Finding the pressure that gives Si7Ge (Pmm2) a target mean nearest-neighbour distance

For Si7Ge (Pmm2), the mean nearest-neighbour distance should come to 2.349 Å, within 0.002 Å. Calculations with rSCAN in GPAW 26.7.0 determine the pressure needed. Calculations are available only at the following settings: 0, 1, 2, 3 and 4 GPa.

We start at 0 GPa and obtain 2.360 Å. So far the result is too high. It is known that pressure usually brings the atoms closer together. The search therefore continues with 2 GPa and obtains 2.344 Å. Drawing a straight line through the last two results puts the target near 1.4 GPa. At the nearest setting, 1 GPa, the result is 2.352 Å. No setting meets the tolerance. The target of 2.349 Å lies between the results for the neighbouring settings 1 GPa and 2 GPa, but neither is close enough. The nearer one is 1 GPa, with 2.352 Å. A straight line between the two results reaches the target at about 1.4 GPa.